### Screening crystals that contain potassium for a particular longitudinal speed of sound

One at a time, 10 crystals that contain potassium are examined with PET-OMAD-S in UPET to find a crystal whose longitudinal speed of sound comes to 2.447 km/s, within 0.090 km/s.

Earlier calculations provide the mean nearest-neighbour distance of each candidate, as listed below.

| candidate | mean nearest-neighbour distance (Å) |
|---|---|
| KSb2 (cubic Laves) | 3.382 |
| KZnF3 (cubic perovskite) | 2.195 |
| RbKH2 (P4/mmm) | 2.890 |
| CsKPtC2 (P2/c) | 2.131 |
| KH (rock salt) | 2.803 |
| K3Cu3P2 (R-3m) | 2.650 |
| KF (rock salt) | 2.655 |
| KI (rock salt) | 3.503 |
| CsKSn2P2 (P3m1) | 2.854 |
| K2PdBr4 (P4/mmm) | 2.703 |

Earlier results for crystals that contain potassium show that those with a larger mean nearest-neighbour distance mostly have a lower longitudinal speed of sound, and this guides the choice among the candidates. The search starts with KZnF3, which gives 5.577 km/s. With the value above the target, KI is chosen for its larger mean nearest-neighbour distance of 3.503 Å. Its result is 2.464 km/s. This crystal fulfils the requirement, and no further candidates need to be examined.